### Crystals of space group P2/m screened by minimum direct gap

Calculations with HSE06@PBE in GPAW are used to find which of 10 crystals of space group P2/m has a minimum direct gap of 3.966 eV. Candidates are taken one by one, and a deviation of up to 0.080 eV is accepted. Before these calculations, the structures had been relaxed with PBE.

The candidates and their known mean atomic masses are as follows.

```json
[
  {"candidate": "TaSbO5", "mean atomic mass (u)": 54.7},
  {"candidate": "NaLiIr2O4", "mean atomic mass (u)": 59.8},
  {"candidate": "HfSi3O8", "mean atomic mass (u)": 32.6},
  {"candidate": "Si2GeSnO8", "mean atomic mass (u)": 31.3},
  {"candidate": "Li6BrF5", "mean atomic mass (u)": 18.0},
  {"candidate": "HfCd4SnO8", "mean atomic mass (u)": 62.5},
  {"candidate": "ZnHgPb6Se8", "mean atomic mass (u)": 133.8},
  {"candidate": "GeSn3O8", "mean atomic mass (u)": 46.4},
  {"candidate": "SrCaLi8B4O12", "mean atomic mass (u)": 16.1},
  {"candidate": "HfSn3O8", "mean atomic mass (u)": 55.2}
]
```

Previous results for crystals of space group P2/m suggest a link: a higher mean atomic mass mostly comes with a smaller minimum direct gap. The choice of candidates follows this.

The search starts with HfSi3O8, which gives 3.654 eV.

Since the value is too low, Si2GeSnO8 is chosen next for its lower mean atomic mass, 31.3 u. It gives 4.020 eV.

This is the crystal the search was aiming for.